To find which of 12 crystals of space group I-4 has a band gap of 1.4 eV, within 0.1 eV, we run PBEsol calculations in VASP on one candidate at a time. Here is the mean nearest-neighbour distance of each candidate, as found in earlier calculations.

```json
[
  {"candidate": "Li8PH2N", "mean nearest-neighbour distance (Å)": 1.96},
  {"candidate": "Si9Sn", "mean nearest-neighbour distance (Å)": 2.37},
  {"candidate": "GaInHgTe4", "mean nearest-neighbour distance (Å)": 2.69},
  {"candidate": "MnGaCu2Se4", "mean nearest-neighbour distance (Å)": 2.39},
  {"candidate": "ZrSi2GeSe8", "mean nearest-neighbour distance (Å)": 2.38},
  {"candidate": "CaCu2PbSe4", "mean nearest-neighbour distance (Å)": 2.49},
  {"candidate": "BeSO4", "mean nearest-neighbour distance (Å)": 1.50},
  {"candidate": "ZrSi2GeO8", "mean nearest-neighbour distance (Å)": 1.72},
  {"candidate": "LaPS4", "mean nearest-neighbour distance (Å)": 2.21},
  {"candidate": "SnC5N8", "mean nearest-neighbour distance (Å)": 1.39},
  {"candidate": "ZrSi2GeS8", "mean nearest-neighbour distance (Å)": 2.22},
  {"candidate": "CdSO4", "mean nearest-neighbour distance (Å)": 1.60}
]
```

Earlier results for crystals of space group I-4 show that those with a larger mean nearest-neighbour distance mostly have a smaller band gap. We use this to guide the choice.

1. Candidate one is GaInHgTe4, and its band gap is 0.6 eV.
2. This lies below the target. A crystal with a smaller mean nearest-neighbour distance comes next, namely MnGaCu2Se4 (2.39 Å), and the result is 0.0 eV.
3. Against the rule of thumb, MnGaCu2Se4 took us away from the target. The mean nearest-neighbour distance alone does not decide the result, so the search goes on. Since the value is too low, the next candidate has a smaller mean nearest-neighbour distance: LaPS4 with 2.21 Å, giving 1.4 eV.

That is close enough to the target of 1.4 eV, so this crystal is the answer.